# Target band gap within crystals that contain fluorine: candidate search

From 8 crystals that contain fluorine, a crystal with a band gap of 2.65 eV, within 0.10 eV, is to be found. Candidates are calculated singly with LDA in CP2K 2026.2. The formation energy of each candidate is known from earlier calculations and is listed below.

\begin{tabular}{lr}
\hline
candidate & formation energy (eV/atom) \\
\hline
Zn2CdBr4F2 (I4/mmm) & -1.413 \\
CuSbI2F2 (P4mm) & -1.176 \\
Zn2PF (P-6m2) & -0.899 \\
NaBF4 (Cmcm) & -3.128 \\
SbF3 (ReO3 type) & -2.243 \\
ZnCd2Br4F2 (I4/mmm) & -1.324 \\
CuSbF4 (Cmmm) & -1.762 \\
BiOF (Fddd) & -1.845 \\
\hline
\end{tabular}

The choice is guided by a trend seen in earlier results for crystals that contain fluorine: as the formation energy rises, the band gap mostly falls.

The first candidate is ZnCd2Br4F2, with a band gap of 1.61 eV. Too low. A lower formation energy is chosen next, that of CuSbF4 (-1.762 eV/atom), which yields 0.00 eV. CuSbF4 does not follow the rule of thumb, as its result moved away from the target. The formation energy thus does not account for everything, and the search is continued. Since the value is too low, BiOF is calculated next for its lower formation energy of -1.845 eV/atom. The result is 2.59 eV. The search among the crystals ends here, since this one fulfils the condition.